Which of 8 crystals that contain oxygen has an elastic constant C12 of 105 GPa, within 3 GPa? To find out, we run rigid-ion Morse calculations in LAMMPS, one candidate per run. From earlier calculations we already know the volume per atom of each candidate:

| candidate | structure | volume per atom (Å³) |
|---|---|---|
| Ba2SrSn3O9 | P-3m1 | 13.851 |
| SrCaO2 | P-6m2 | 15.342 |
| Mg4ZnO5 | I4/m | 9.432 |
| Zr4TiO10 | R-3m | 10.818 |
| Ca2SiGeO6 | Fm-3m | 10.080 |
| CaGeO3 | cubic perovskite | 10.518 |
| BaFe2SnO6 | R3 | 12.211 |
| BaSr2Zr3O9 | P-3m1 | 14.514 |

Because earlier results for crystals that contain oxygen show a larger volume per atom mostly paired with a lower elastic constant C12, the volume per atom guides which candidate to try.

1. Our first calculation is for Ca2SiGeO6, which comes to 184 GPa.
2. That is too high, so a crystal with a larger volume per atom comes next: BaSr2Zr3O9, with a volume per atom of 14.514 Å³. It gives 104 GPa.

So the search is over, since this crystal is the one being looked for.